Tuning the bulk modulus of RbF (rock salt) through the share of F replaced by Br

Using PBEsol in Quantum ESPRESSO, we look for the share of F replaced by Br that brings the bulk modulus of RbF (rock salt) to 28.95 GPa, within 0.80 GPa. Keep in mind, though, that runs are possible at 0, 25, 50, 75 and 100 % and nowhere in between.

Our opening run at 100 % yields 13.95 GPa. An extreme setting was tried first, and its value is too low. The search therefore moves to the remaining side, starting with 50 %, which yields 16.78 GPa. The step was in the right direction but too small. At 25 %, further on, we get 20.03 GPa. Right direction, not enough distance, so we push on to 0 %, which gives 29.00 GPa. That is close enough, and with four runs made the search is finished.